The defect formation energy of point defects in crystals that contain titanium and a search for a chosen value

The question here was which of the 11 point defects in crystals that contain titanium reaches a defect formation energy of 5.5 eV to within 0.3 eV. I used PBE in VASP and calculated the candidates one after the other.

For each candidate, the outward shift of the neighbours is known from earlier calculations, as shown in the following table.

| candidate | crystal structure | defect | mean outward shift of neighbours (Å) |
|---|---|---|---|
| TiCoSi | P-62m | Si vacancy (next to 3 Co and 6 Ti), cell of 26 atoms | -0.11 |
| Ti2TaNbC4 | P2/m | Nb vacancy, cell of 31 atoms | 0.05 |
| TiTaAl4 | Amm2 | Al vacancy (site 2 of 4), cell of 35 atoms | -0.04 |
| Ba2TiPbO6 | P4mm | Ba vacancy, cell of 29 atoms | 0.12 |
| TiPbSO2 | P4mm | Ti-on-Pb antisite, cell of 30 atoms | -0.12 |
| Ti2SiGe | Pmmm | Ti vacancy (site 2 of 2), cell of 31 atoms | -0.03 |
| KLaTi2O6 | Amm2 | O vacancy (site 1 of 4), cell of 29 atoms | 0.14 |
| Ti3WSi4 | Pmm2 | Si-on-Ti antisite (site 3 of 3), −0.5% biaxial strain in the (001) plane, cell of 32 atoms | -0.02 |
| HfTiN2 | Cm | Hf vacancy (site 3 of 3), cell of 23 atoms | 0.08 |
| HfTiO4 | Pmn2_1 | Hf vacancy, cell of 23 atoms | 0.34 |
| TiBe12 | I4/mmm | Be vacancy (14-fold site), cell of 51 atoms | 0.02 |

I chose the next candidate based on earlier results for point defects in crystals that contain titanium, where a larger outward shift of the neighbours usually comes with a higher defect formation energy.

My first calculation was for the Hf vacancy in HfTiN2, with a result of 2.6 eV. The value was too low. I therefore picked the O vacancy in KLaTi2O6, with a larger outward shift of the neighbours of 0.14 Å, and got 5.1 eV. Because the result was too low, I looked for a larger outward shift of the neighbours and chose the Hf vacancy in HfTiO4 at 0.34 Å. I got 16.7 eV. In the end, the search gave no crystal in the range I needed. My results and the search rule placed the wanted outward shift of the neighbours between 0.14 Å and 0.34 Å, and none of the candidates still open to me has a value there. The nearest result I obtained belongs to the O vacancy in KLaTi2O6, with 5.1 eV.